**Choosing among crystals that contain nitrogen by maximum zone-centre phonon frequency without LO shift**

The task is to find, among 16 crystals that contain nitrogen, one with a maximum zone-centre phonon frequency without LO shift of 2132.2 cm⁻¹ within 10.0 cm⁻¹. Candidates are calculated one after another using rev-vdW-DF2 in CP2K. The following table gives the bulk modulus for each candidate, as found in earlier calculations.

| candidate | structure | bulk modulus (GPa) |
|---|---|---|
| TaNbN | P4/nmm | 263.35 |
| ScInN2 | P3m1 | 132.46 |
| InN | wurtzite | 123.43 |
| LiCSN | R3m | 17.22 |
| ScInN2 | R-3m | 184.89 |
| InBSbN | P3m1 | 83.10 |
| ZrN | rock salt | 257.56 |
| HfNbCN | P4/mmm | 291.66 |
| Sn3N4 | I-43d | 94.46 |
| ScGaN2 | R-3m | 204.32 |
| HfN | rock salt | 277.90 |
| YAlN2 | R-3m | 185.91 |
| YSc2N3 | Immm | 189.05 |
| TiNbCN | P4/mmm | 297.90 |
| NbN | WC type | 319.73 |
| ScNbN2Cl2 | P-6m2 | 57.37 |

To guide the choice, we rely on earlier results for crystals that contain nitrogen: where the bulk modulus is higher, the maximum zone-centre phonon frequency without LO shift is mostly lower.

The search begins with ZrN, for which the result is 493.9 cm⁻¹. Since the value is too low, we try LiCSN, whose bulk modulus is lower at 17.22 GPa. The result is 2134.9 cm⁻¹. That is within the tolerance, so the search ends here after two runs.